The question is at which pressure the lattice parameter c of In3Ni2 (P-3m1) comes to 5.2344 Å, within 0.0050 Å. It is settled by PBEsol calculations run in VASP 6.6.1. The settings open to us are limited to 0, 3, 6 and 9 GPa.

A first calculation at 9 GPa yields 5.1678 Å. Next run: 6 GPa, chosen because the value is too low and pressure usually shortens the lattice parameters. It gives 5.1993 Å. A straight line through the last two runs reaches the target at about 2.7 GPa. The nearest available setting is 3 GPa, which gives 5.2342 Å. This is within the tolerance, so the search ends.

The runs, in the sequence they were carried out:

\begin{tabular}{lr}
\hline
pressure (GPa) & c (Å) \\
\hline
9 & 5.1678 \\
6 & 5.1993 \\
3 & 5.2342 \\
\hline
\end{tabular}